Goal for AgGaS2 (I-42d): find the pressure that gives a minimum direct gap of 2.245 eV, to within 0.009 eV. Runs are done in the unnamed plane-wave code at the HSE06 level. Geometries come from an earlier relaxation with PBEsol. We can set up runs at 0, 1, 2 and 4 GPa and at no other setting.

First run at 0 GPa: 2.180 eV.

With the first run at the end of the range and the result too low, the search can only go one way. 1 GPa comes next and gives 2.226 eV.

Moving further in the same direction, to 2 GPa, gives 2.270 eV.

Result: no setting found. The target, 2.245 eV, lies between what 1 GPa and 2 GPa give. These two are neighbours and both fall outside the tolerance. Of the two, 1 GPa is closer, at 2.226 eV. A linear estimate places the target near 1.4 GPa.

In the order they were carried out, the runs were as follows.

| pressure (GPa) | minimum direct gap (eV) |
|---|---|
| 0 | 2.180 |
| 1 | 2.226 |
| 2 | 2.270 |